Calculations in MACE 0.3.16 with MACE-MPA-0 are used here. They should find the strain along [001] under uniaxial stress at which Ga2AsP (Cm) reaches a volume per atom of 22.226 Å³, within 0.010 Å³. For this search, the available settings are -1.6, -0.8, 0, +0.8 and +1.6 %. Values in between cannot be calculated.

First try: 0 %. This gives 22.297 Å³. Our value is too high. Because stretching a crystal usually gives it more volume, the search moves toward -0.8 %. That run gives 22.231 Å³. It meets the tolerance. In total the search took two runs.